### A target Fermi velocity among crystals that contain aluminium

The goal is to find, among 12 crystals that contain aluminium, one with a Fermi velocity of 13.057 ×10⁵ m/s to within 0.300 ×10⁵ m/s. We compute the Fermi velocity candidate by candidate, using AM05 in Elk. For the structures, we used ones already relaxed with r2SCAN, a separate method from the one used here.

Each candidate comes with a known mean atomic mass:

```
candidate  structure  mean atomic mass (u)
AlAu            Cmmm                111.98
V2Al          I4/mmm                 42.96
MnAlCo2      Heusler                 49.95
AlIr       CsCl type                109.60
MnAlNi2      Heusler                 49.83
MnAlCu2      Heusler                 52.25
AlNi            Cmcm                 42.84
TaAl            Cmmm                103.97
AlAu            R-3m                111.98
AlRu       CsCl type                 64.03
TiAl          P4/mmm                 37.42
NbAl            Cmmm                 59.94
```

So for crystals that contain aluminium, earlier results say the mean atomic mass and the Fermi velocity mostly rise together. A higher mean atomic mass tends to mean a higher Fermi velocity, and we pick on that basis.

The search opens with V2Al, with a Fermi velocity of 2.753 ×10⁵ m/s. This undershoots. The search turns to AlAu (Cmmm), whose mean atomic mass is higher at 111.98 u. The result is 12.925 ×10⁵ m/s. This is the crystal that meets 13.057 ×10⁵ m/s, and we stop.